Goal: find which of 10 single layers has an electron affinity of 1.9 eV, within 0.1 eV. We calculate the electron affinity one candidate at a time with HSE06@PBE in GPAW 26.7.0. Before these calculations, another method, LDA, relaxes the crystal structures.

The table lists the band gap of every candidate, taken from earlier calculations.

| candidate | band gap (eV) |
|---|---|
| MoS2 | 2.389 |
| Sn2TeSe | 0.627 |
| SnSeS | 1.586 |
| Sn2SeS | 1.229 |
| GaInSeS | 2.364 |
| BiSbSe3 | 0.991 |
| MgI2 | 4.610 |
| PbO | 3.358 |
| GeBi2Te2S2 | 0.580 |
| Mg4IBr7 | 5.574 |

Earlier results for single layers show that those with a larger band gap mostly have a smaller electron affinity. This guides the choice of candidates.

Starting candidate SnSeS. Result: 5.0 eV.

Since the value is too high, we try Mg4IBr7, which has a larger band gap (5.574 eV). Result: 1.9 eV.

That settles it. This crystal is the one sought, found after two runs.